Matching a target elastic constant C13 within crystals that contain magnesium

Which of 10 crystals that contain magnesium has an elastic constant C13 of 93 GPa, within 2 GPa? You calculate the elastic constant C13 for one candidate at a time with MACE-MPA-0 in MACE. We start from known values. The next table gives the volume per atom of each candidate from earlier work.

| candidate | volume per atom (Å³) |
|---|---|
| MgCu2Sn (P6_3/mmc) | 16.8 |
| MgZnHgO3 (P3m1) | 14.1 |
| MgZn5TeS5 (P3m1) | 22.1 |
| Mg3Cu2O5 (R-3m) | 9.7 |
| MgZn2Te3 (P3m1) | 31.5 |
| Mg2ZnCdAgAu (P-6m2) | 18.9 |
| MgGeAs2 (I-42d) | 25.6 |
| Lu4MgZnPd2 (R-3m) | 21.7 |
| Mg6CuS7 (R-3m) | 17.5 |
| Mg2CuO3 (P-3m1) | 9.7 |

Among crystals that contain magnesium, those with a larger volume per atom mostly have a lower elastic constant C13 in earlier results, and this guides our choice.

First you compute MgZn5TeS5 and get 36 GPa. That is too low, so the next candidate has a smaller volume per atom: Mg2CuO3, with 9.7 Å³. It gives 93 GPa. The value is close enough to 93 GPa, so this crystal is the answer.